Using LDA as run in CP2K, calculations are performed for Ge4Te3Se (C2/m) at several values of the pressure until its lattice parameter b lies within 0.0070 Å of 3.9593 Å. Only the settings 0, 2, 4 and 8 GPa are available for the runs.

The first calculation, at 0 GPa, gives 4.1034 Å.

Pressure usually shortens the lattice parameters, as is known from physics. With the current value too high, this fixes the side on which the next setting lies, and 2 GPa was therefore run. Its result was 4.0605 Å.

The last two runs define a straight line that crosses the target at about 6.7 GPa. Of the available settings, 8 GPa is closest, and it yields 3.9566 Å.

This is within the tolerance, and the search ends here after three runs.